# Protocol: setting the band gap of ZrHfO4 (P-4m2) through the biaxial strain in the (001) plane

For ZrHfO4 (P-4m2), the biaxial strain in the (001) plane is to be found at which the band gap comes to 5.34 eV ± 0.03 eV. Each setting is calculated with G0W0@PBE in ABINIT. Structural relaxation was not part of these runs. It had been done before, with PBEsol. The possible settings for a run are limited to -1.2, 0, +1.2 and +2.4 %, so the answer has to be found among these values.

We begin at 0 %, which yields 5.88 eV. This is too high. One run does not show which way to move, so a second run is made at -1.2 %. It gives 5.97 eV. After a step in the wrong direction, the search reverses, and the next run at +2.4 % returns 5.33 eV. This value satisfies the tolerance, so the protocol stops at this point. An exact value of 5.34 eV would, by interpolation, lie at about +2.36 %.